The strain along [001] under uniaxial stress is sought at which ZrO2 (I4_1/amd) has a mean nearest-neighbour distance of 2.076 Å, to within 0.001 Å. The mean nearest-neighbour distance is calculated with r2SCAN using VASP 6.6.1. Runs can be performed at -1.5, 0, +1.5 and +3 %, and at no other setting.

A first calculation at 0 % gives 2.073 Å. The result falls short of the target. To establish the direction, a second run is made at +1.5 %. It gives 2.071 Å. A straight line through the last two runs reaches the target at about -2.3 %. The nearest available setting is -1.5 %, which gives 2.076 Å. The deviation from the target is within the tolerance. The search therefore ends.